### Mg5In (P-62m): volume per atom as a function of biaxial strain in the (0001) plane

This entry seeks the biaxial strain in the (0001) plane at which Mg5In (P-62m) has a volume per atom of 22.67 Å³. A deviation of 0.03 Å³ is accepted. The runs use PET-MAD-S 1.6 in UPET. Runs are available only at the following settings: 0, +0.8, +1.6 and +2.4 %.

A first calculation at +2.4 % yields 23.12 Å³.
The result up to now is too high. The relevant fact is that stretching a crystal usually gives it more volume. This points toward +0.8 %. At +0.8 % the value is 22.68 Å³.
The tolerance is met. The search is complete after two runs.